At which strain along [11-20] under uniaxial stress does the transverse strain of Mg2GeO4 (P-3m1) reach −0.21 %? We allow a tolerance of 0.04 % and find the answer with PBE calculations in VASP. Only the following settings are open to us for calculations: -1.6, -0.8, +0.8 and +1.6 %. Any answer must come from one of these.

We begin at −1.6 %. This first run gives 0.43 %. Let us use what we know from physics. The current value is too high, and a crystal that is stretched in one direction usually shrinks across it. That points us toward −0.8 %, and the calculation gives 0.21 %. The last two runs define a straight line, and that line reaches the target near +0.73 %. The closest setting on offer is +0.8 %. It gives −0.21 %. We have reached −0.21 % within the tolerance, and the search ends here.

Here is a summary of each run in this example, in the same order as they were carried out.

| strain (%) | transverse strain (%) |
|---|---|
| −1.6 | 0.43 |
| −0.8 | 0.21 |
| 0.8 | −0.21 |